For CaMg2As2 (P-3m1), the question was which biaxial strain in the (0001) plane would bring the c-axis lattice thermal conductivity at 300 K to 4.8 W/(m K), within 0.1 W/(m K). Runs with PET-MAD-S 1.6 in UPET 0.3.1 were made to settle it. The available settings were -0.75, 0, +0.75 and +1.5 %, and no calculations were made between or beyond them.

Starting at +0.75 %, we found 5.1 W/(m K). The value was too high. Since one run could not tell us the direction, we tried -0.75 % next and obtained 5.8 W/(m K). Drawing a straight line through the last two results, we estimated the target at about +1.39 %. We ran at +1.5 %, the nearest available setting, and obtained 4.8 W/(m K). The value was within the tolerance of the target, which ended the search.